The aim is to identify, among 15 crystals that contain copper, one with a density of 3.90 g/cm³ within 0.30 g/cm³, and to this end the candidates are calculated one at a time with LDA in SIESTA 5.4.2. Each candidate's mean atomic mass is available beforehand and is given in the following table.

```
candidate,mean atomic mass (u)
Al6Cu4IrRu (P2/m),59.11
Cu2AgSn (Heusler),88.42
Zn3Cu2Cl2O4 (I4/mmm),41.65
Cu3Ag2Se4 (P-43m),80.25
Al4Cu (R-3m),34.29
InCuAgPd3 (P3m1),100.92
Co5CuSn6 (P-3m1),89.21
Ni2Cu3 (C2/m),61.60
Ni2Cu5 (C2/m),62.16
Ga2Cu2TeS3 (C2),61.29
InCuSnO4 (Imma),51.58
Al3Cu3Ir2 (P3m1),82.00
Cu3Ir (Cmmm),95.71
CoNi2Cu (P2/m),59.97
CuSn3 (C2/m),104.92
```

The choice of candidates is guided by earlier results for crystals that contain copper, in which the density is mostly higher where the mean atomic mass is higher. The first crystal calculated is Al6Cu4IrRu, which gives 7.20 g/cm³. The result lies above the target, so the next candidate should have a lower mean atomic mass. This is Al4Cu, whose mean atomic mass is 34.29 u, and it yields 3.91 g/cm³. With this result, the crystal in question is identified as the one that was sought, after two runs in total.